### Selecting one of the crystals of three elements by its minimum direct gap

We have 14 crystals of three elements. We want one whose minimum direct gap is 6.162 eV, give or take 0.200 eV. The minimum direct gap comes from PBEsol calculations in Quantum ESPRESSO, one crystal after another.

From earlier calculations, the mean nearest-neighbour distance of each candidate is known:

```
candidate  structure  mean nearest-neighbour distance (Å)
AlTlO2         Fd-3m                                 2.13
ZnGeO3           R3c                                 1.90
Cs2SiF6        Fm-3m                                 2.03
Cs2SiP2         Ibam                                 2.75
MgCd7Se8        P3m1                                 2.62
RbAgCl2       P4/mmm                                 2.99
SrTiO3          Amm2                                 2.07
SiCO4           P6_3                                 1.41
Mg5ZnSe6        Cmmm                                 2.69
CsInO2      P6_3/mmc                                 2.42
CaHCl       P6_3/mmc                                 2.44
SiGeO4      P2_12_12                                 1.81
NaAsF6         Fm-3m                                 1.84
ZrHf3O8        P-42m                                 2.07
```

In crystals of three elements, mean nearest-neighbour distance and minimum direct gap mostly move in opposite directions: a larger mean nearest-neighbour distance goes with a smaller minimum direct gap. Earlier results show this, and we use it here. For Mg5ZnSe6, the first candidate, the minimum direct gap is 0.795 eV. Too low. We move to a smaller mean nearest-neighbour distance and pick SiCO4, whose mean nearest-neighbour distance is 1.41 Å. This gives 6.238 eV. So the search ends with this crystal, close enough to 6.162 eV.